To see at which pressure LiNbO3 (R-3c) attains a density of 4.899 g/cm³, within 0.010 g/cm³, we run a sequence of calculations with PET-OMAD-S in UPET. The calculations are limited to a fixed set of settings, namely 0, 3, 6 and 9 GPa, and no values in between are available.

The first calculation is done at 6 GPa. It gives 4.817 g/cm³. The value so far is too low. Since pressure raises the density, the next setting should lie on the side this indicates, and so we take 9 GPa, which gives 4.899 g/cm³. With this the target of 4.899 g/cm³ is reached within the tolerance, and the search ends after two runs.